We wish to know the shear strain between [0001] and [11-20] at which the mean nearest-neighbour distance of GaHg2PtPb2 (R-3m) comes to 2.9152 Å, give or take 0.0010 Å. Calculations with PBE, carried out in the unnamed code, will settle the question. The settings at which a run can be made are 0, +1.5, +3 and +4.5 %, and none besides.

A first calculation at 0 % yields 2.9240 Å. The opening run, at an extreme setting, gave too high a value. That leaves settings on a single side. Next is +3 %, with a result of 2.9079 Å. A linear estimate from the last two runs puts the target at roughly +1.6 %. The nearest setting we can use is +1.5 %, and there the result is 2.9159 Å. This lies within the tolerance, so we are finished after three runs.